Which of 16 crystals that contain zinc comes to a band gap of 0.87 eV, within 0.20 eV, is found by calculating the candidates one after another with SCAN in VASP. The atomic positions and cell shapes come from an earlier relaxation with LDA, a different method from the one used for the values themselves.

To guide the choice, the table below gives the mean atomic mass of each candidate, which is known in advance.

| candidate | structure | mean atomic mass (u) |
|---|---|---|
| Zn3GeTe | Pmmm | 79 |
| MgSc2ZnAl2O8 | Imm2 | 26 |
| Zn5TeSe4 | R3m | 77 |
| Zn3Pb2Te4Se | Imm2 | 120 |
| Zn4SeS3 | P3m1 | 55 |
| MgZn2S3 | Cm | 42 |
| ScZnAlO4 | Imma | 29 |
| Mg6ZnCdSe8 | Cmmm | 60 |
| Hf4ZnPt | C2/m | 162 |
| Mn6ZnAuN2 | P4/mmm | 62 |
| ZnSnSb2 | I-42d | 107 |
| Zr4ZnPt | C2/m | 104 |
| Zn4WO7 | F-43m | 46 |
| ZnS | P6_3mc | 49 |
| Nb6Zn7 | R-3m | 78 |
| Zn2GeS4 | I-42m | 47 |

In earlier results for crystals that contain zinc, the mean atomic mass and the band gap have mostly moved in opposite directions, so that a higher mean atomic mass meant a smaller band gap. The search follows this trend. The calculation for Zn4WO7, the first candidate, gives 2.90 eV. This is too high, so the next candidate should have a higher mean atomic mass: Zn3GeTe, with 79 u. It gives 0.00 eV. Following a straight line through the latest pair of results gives a mean atomic mass of about 69 u. At 62 u, Mn6ZnAuN2 is the closest candidate left, and it gives 0.00 eV. The last result lies below the target, which calls for a lower mean atomic mass. The candidate ZnS, at 49 u, yields 2.92 eV. Joining the last two results with a straight line points to a mean atomic mass near 58 u. The closest remaining candidate is Mg6ZnCdSe8, at 60 u, which yields 0.75 eV. That result lies within the tolerance, which makes this crystal the one being sought. The search ends after five runs.